### Search among crystals of space group P4mm for a crystal with a set density of states near the Fermi level

It is to be found which of 10 crystals of space group P4mm reaches a density of states near the Fermi level of 1.24 states/eV per atom to within 0.03 states/eV per atom. For this, rSCAN calculations in VASP are run on one candidate at a time. The structures used here had been relaxed beforehand with PBEsol. The following table gives the mean atomic mass, already known, for each candidate.

| candidate | mean atomic mass (u) |
|---|---|
| Co3Ni3Pt2 | 92.9 |
| ZrTaZnIr | 132.4 |
| Fe6CoNi2Pd | 61.8 |
| BaPd2TeC | 98.0 |
| ZrTaZnPt | 133.2 |
| Al3NiIrRu | 72.2 |
| Ni3Pt2Ru3 | 108.7 |
| Fe6CoNi2Pt | 70.6 |
| YTaCu2Si4 | 63.7 |
| BaSrTiNbO6 | 46.2 |

For crystals of space group P4mm, it is known from earlier results that a higher mean atomic mass mostly goes with a higher density of states near the Fermi level. Candidates are chosen with this in mind.

A first calculation was made for Fe6CoNi2Pd, giving 0.65 states/eV per atom.

Since the result was too low, Ni3Pt2Ru3 was chosen next for its higher mean atomic mass of 108.7 u. A value of 1.24 states/eV per atom was obtained.

The result matches the target, 1.24 states/eV per atom, and this crystal is accepted. The search is completed after two runs.